**Choosing the strain along [0001] under uniaxial stress at which CrWMo2N4 (P3m1) attains a required mean nearest-neighbour distance**

For CrWMo2N4 (P3m1), which strain along [0001] under uniaxial stress gives a mean nearest-neighbour distance of 2.1049 Å, within 0.0010 Å? We answer this with calculations in UPET, using PET-OMat-S. A run may be requested at -4.5, -3, -1.5 and 0 %, but not at any other setting.

At -4.5 %, the starting point, the result is 2.1021 Å. The value so far is too low. Since stretching a crystal usually moves its atoms apart, the next setting to try is -1.5 %, which gives 2.1126 Å. A linear estimate from the last two runs puts the target at roughly -3.7 %. We therefore run at -3 %, the closest available setting, and obtain 2.1070 Å. No available setting meets the tolerance. The neighbouring settings -4.5 % and -3 % give results on either side of 2.1049 Å, and the closest is -3 %, at 2.1070 Å. Interpolating linearly between them, the target would be reached at roughly -3.6 %.